## Determination of the thickness of a film with (100) faces at which NbAs2 (C2/m) attains a given surface energy

The surface energy of NbAs2 (C2/m) is to be brought to 1.784 J/m², with a tolerance of 0.002 J/m², by varying the thickness of a film with (100) faces. All values are obtained from LDA calculations in GPAW. Only a limited set of settings is available for the calculations, namely 4, 8.1, 12.1 and 16.2 Å.

At 4 Å, the calculation yields 1.372 J/m².
The first run is made at an extreme setting and yields a value that is too low. The remaining settings all lie on one side of it, so 12.1 Å is chosen next. The result is 1.779 J/m².
Since the last step did not go far enough, 16.2 Å is tried next, in the same direction. The result is 1.783 J/m².
With 1.783 J/m² at 16.2 Å, the result lies within the tolerance, and the search is ended after three runs.